Finding the strain along [100] under uniaxial stress at which B2SbAs (Cm) reaches a target density

For B2SbAs (Cm), where does the density hit 5.61 g/cm³, to within 0.01 g/cm³, as we vary the strain along [100] under uniaxial stress? We find out with r2SCAN-L in VASP 6.6.1. Keep in mind, though, that runs are possible at 0, +1, +2 and +3 % and nowhere in between.

Beginning at 0 %, the result is 5.69 g/cm³. What we have so far is too high. Physics helps here: stretching a crystal usually lowers its density. Following that, the next setting is +2 %, and it gives 5.61 g/cm³. This lands close enough to 5.61 g/cm³, so we are done after two runs.